Volume per atom of HfTiSi2 (Pmc2_1) as a function of biaxial strain in the (001) plane, and where it meets the target

For HfTiSi2 (Pmc2_1), the aim is to find the biaxial strain in the (001) plane at which the volume per atom becomes 15.872 Å³, within 0.030 Å³. This was done with PBE, using VASP. I should say that runs are possible at -1.5, -0.75, 0, +0.75 and +1.5 % and at nothing in between.

The first run, at 0 %, gave 16.134 Å³. The value so far is too high. Since stretching a crystal usually gives it more volume, the next setting belongs on the side that corrects this, so I tried -1.5 %, which gives 15.867 Å³. This result is close enough to 15.872 Å³, so no further runs are needed. The search took two runs in total.